# Search over share of V replaced by Ti for a target lattice parameter a of VC (rock salt)

Task: find the share of V replaced by Ti at which VC (rock salt) has a lattice parameter a of 4.087 Å (tolerance 0.002 Å). Calculations are run with LDA in the unnamed plane-wave code. Only the settings 0, 6.25, 12.5 and 25 % are available for calculation.

The first run is made at 6.25 %. Result: 4.098 Å. Too high, but one run does not show which way to go. At 25 %, 4.128 Å is obtained. Wrong direction. A run on the other side, at 0 %, gives 4.088 Å. The value is within the tolerance, and the search was stopped here, after three runs.